## Finding a target longitudinal speed of sound among crystals of space group P4/mmm

Among 8 crystals of space group P4/mmm, one is sought with a longitudinal speed of sound of 7.11 km/s, within 0.10 km/s. Since each longitudinal speed of sound must be calculated with vdW-DF-C09 in SIESTA 5.4.2, the candidates are taken one by one.

Values of the mean nearest-neighbour distance from earlier calculations are available for all candidates and are listed below.

| candidate | mean nearest-neighbour distance (Å) |
|---|---|
| HfTiPb2O6 | 2.140 |
| RbTlH2 | 2.960 |
| AgAu | 2.874 |
| Ni2CN | 2.013 |
| WS2O | 2.116 |
| WSO2 | 2.015 |
| ZnCuO2 | 2.108 |
| Ca2SO | 2.644 |

For crystals of space group P4/mmm, earlier results indicate that a larger mean nearest-neighbour distance mostly goes with a lower longitudinal speed of sound, and the choice of candidates is guided by this. The first candidate is AgAu, and its longitudinal speed of sound comes out as 3.56 km/s. Too low. We move to a smaller mean nearest-neighbour distance and take ZnCuO2, whose mean nearest-neighbour distance is 2.108 Å. The result is 6.60 km/s. The result falls short of the target. The next candidate therefore has a smaller mean nearest-neighbour distance: Ni2CN (2.013 Å), which gives 7.41 km/s. From the last two results, a linear estimate places the target near a mean nearest-neighbour distance of 2.048 Å. WSO2, with 2.015 Å, is the nearest candidate left and gives 7.06 km/s. This agrees with the target of 7.11 km/s within the tolerance, which identifies the crystal sought after four runs.